Using the unnamed code with rVV10, we search for the pressure at which the maximum zone-centre phonon frequency without LO shift of CrBr2 (C2/m) equals 256.4 cm⁻¹ to within 0.5 cm⁻¹. Only the following settings can be computed: 0, 1.5, 3 and 6 GPa.

We begin at 1.5 GPa, which gives 258.7 cm⁻¹. The result exceeds the target, and we do not yet know which way to go. So we try 6 GPa, where the value is 265.1 cm⁻¹. If we draw a straight line through the last two results, it meets the target near -0.1 GPa. We therefore run at 0 GPa, the closest available setting, and obtain 256.1 cm⁻¹. That lies close enough to the target of 256.4 cm⁻¹, and the search is complete after three runs.